**Tuning the density of HgPbSeS (R3m) by pressure**

The target is a density of 9.492 g/cm³ for HgPbSeS (R3m), with a tolerance of 0.020 g/cm³. We vary the pressure and compute each setting with LDA in CP2K. We restrict the calculations to the settings 0, 1, 2 and 4 GPa, since the setup admits no others.

Starting at 0 GPa, we find 9.245 g/cm³. The current value is too low. Since pressure raises the density, the search moves to 1 GPa, which gives 9.372 g/cm³. Drawing a straight line through the last two results, we expect the target at about 1.9 GPa. The run at 2 GPa, the nearest setting, yields 9.493 g/cm³. The result meets the target of 9.492 g/cm³ within the tolerance, so the search stops here.